We want the biaxial strain in the (001) plane at which the density of Ga6Sb2As3P (P1) comes to 4.91 g/cm³, give or take 0.02 g/cm³. Calculations with PET-OMat-S in UPET 0.3.1 should tell us. For this study, runs are limited to -1.5, 0, +1.5 and +3 %, with nothing in between.

Starting point: 0 %, which gives 5.03 g/cm³. So far the result is too high. We know that stretching a crystal usually lowers its density, so that points to +1.5 % as the next setting. It gives 4.92 g/cm³. That result is within the tolerance, which wraps up the search after two runs.